The task is to find a crystal with a Debye temperature of 432.2 K, within 10.0 K, among 13 crystals of four elements. Each candidate is calculated separately with SevenNet-l3i5 in SevenNet.

Earlier calculations give the volume per atom of every candidate. These values are collected in the following table.

| candidate | volume per atom (Å³) |
|---|---|
| Sr2SiGeO6 (P4/mmm) | 10.8 |
| Mg4ZrSiO8 (C2/m) | 11.1 |
| TiTaSiC (R3m) | 13.4 |
| Hf2TaWO8 (Cmm2) | 12.6 |
| ScTa2AlO8 (P2) | 11.2 |
| Zr2TiWSi4 (Pm) | 16.1 |
| HfSi2SnO8 (I-4m2) | 11.0 |
| CaHfO2F2 (R3m) | 12.5 |
| ZnAl4SnO8 (C2/m) | 10.9 |
| Hf4CrCN4 (R3m) | 11.4 |
| SrMnWO6 (P312) | 13.9 |
| Sr2CaRu3O9 (P4/mmm) | 12.5 |
| CoPdPt2Si4 (Pm) | 14.4 |

Among crystals of four elements, a larger volume per atom has in earlier results mostly gone together with a lower Debye temperature. The search draws on this tendency.

A first calculation for ZnAl4SnO8 gives a Debye temperature of 565.7 K. The value lies above the target. A larger volume per atom is called for, and Hf2TaWO8, at 12.6 Å³, gives 411.2 K. Since the value is too low, the next candidate should have a smaller volume per atom. For Sr2CaRu3O9 (12.5 Å³), the result is 431.0 K. With this result the target is met within the tolerance. This crystal is the answer, and the search took three runs.